## Which of the crystals of three elements came closest to the wanted mean nearest-neighbour distance

Which of 10 crystals of three elements had a mean nearest-neighbour distance of 1.729 Å, within 0.040 Å? To find out, we calculated the mean nearest-neighbour distance of one candidate at a time, using SOGGA in VASP.

We already had the mean atomic mass of all candidates, as shown in the table below.

```json
[
  {"candidate": "BaMo2O6 (P-31m)", "mean atomic mass (u)": 47},
  {"candidate": "ScTaO4 (P2/c)", "mean atomic mass (u)": 48},
  {"candidate": "ScHfSb (P4/nmm)", "mean atomic mass (u)": 115},
  {"candidate": "NbV5Ni2 (P-4m2)", "mean atomic mass (u)": 58},
  {"candidate": "MnAlRe (I4mm)", "mean atomic mass (u)": 89},
  {"candidate": "Pt3Ru3W2 (P-6m2)", "mean atomic mass (u)": 157},
  {"candidate": "Sn3Te2Se (P-3m1)", "mean atomic mass (u)": 115},
  {"candidate": "TaMoC2 (P-6)", "mean atomic mass (u)": 75},
  {"candidate": "Zn2PN3 (Cmc2_1)", "mean atomic mass (u)": 34},
  {"candidate": "CuInS2 (I-42d)", "mean atomic mass (u)": 61}
]
```

From earlier results we knew that, for crystals of three elements, the mean nearest-neighbour distance mostly rose with the mean atomic mass. So when we needed a larger mean nearest-neighbour distance, we looked at candidates with a higher mean atomic mass.

1. As the first candidate we took ScHfSb. The result was 2.914 Å.
2. This was too high, so next we chose a crystal with a lower mean atomic mass: Zn2PN3, whose mean atomic mass is 34 u. It gave 1.755 Å.

Since this matched the target of 1.729 Å closely enough, we had found the crystal we wanted.